### Matching a wanted net spin moment per atom within a set of crystals of space group R3m

The aim is to find, among 12 crystals of space group R3m, a crystal whose net spin moment per atom is 0.436 μB to within 0.020 μB. Candidates are calculated one after another using PBE in CP2K. The structures used here are those obtained from an earlier relaxation with PBEsol.

The density of states near the Fermi level of each candidate is known from earlier calculations and is listed below.

| candidate | DOS within 0.2 eV of the Fermi level (states/eV per atom) |
|---|---|
| V2NiIrSi2 | 0.77 |
| V2CoNiSi2 | 0.88 |
| CoCu2Ag | 0.61 |
| HfTi2Cr2N5 | 0.89 |
| NbCrCN | 0.27 |
| CaRu2PbO6 | 1.04 |
| NbCrSiC | 0.67 |
| V2NiPtSi2 | 0.87 |
| Hf2VMo2N5 | 0.47 |
| Zr2VMo2N5 | 0.50 |
| Ti2Cr2MoN5 | 0.96 |
| Mn2NiCuSb2 | 0.33 |

Earlier results for crystals of space group R3m show that those with a higher density of states near the Fermi level mostly have a smaller net spin moment per atom. This relation guides the choice of the next candidate. V2NiPtSi2 is calculated first. Its net spin moment per atom is 0.333 μB. The result is too low, so a crystal with a lower density of states near the Fermi level is taken next: V2NiIrSi2, with a density of states near the Fermi level of 0.77 states/eV per atom. It gives 0.163 μB. For V2NiIrSi2, the result departs from the target despite the trend, which indicates that factors other than density of states near the Fermi level play a part. The search goes on. Since the value falls short of the target, the next candidate has a lower density of states near the Fermi level. This is CoCu2Ag (0.61 states/eV per atom), which yields 0.437 μB. This is the crystal that was sought, and the search ends here.